The strain along [0001] under uniaxial stress at which the mean nearest-neighbour distance of CoNi3 (R-3m) reaches 2.4286 Å, within 0.0010 Å, is determined from calculations with PBEsol in Quantum ESPRESSO 7.5. Runs are possible at -1.5, -1, -0.5 and 0 % only, and no other settings were considered.

The initial run is performed at 0 % and gives 2.4408 Å.

The last value was found to be too high. This points to the side of -1 %, because stretching a crystal usually moves its atoms apart, and a value of 2.4314 Å was obtained with that setting.

A straight line through the last two results reaches the target at about -1.30 %. The nearest available setting, -1.5 %, gives 2.4244 Å.

The search was ended without a match. Although 2.4286 Å lies between the results of -1.5 % and -1 %, adjacent in the set of available settings, both deviate by more than the tolerance. The nearest value, 2.4314 Å, was obtained with -1 %, and interpolation places the target at about -1.20 %.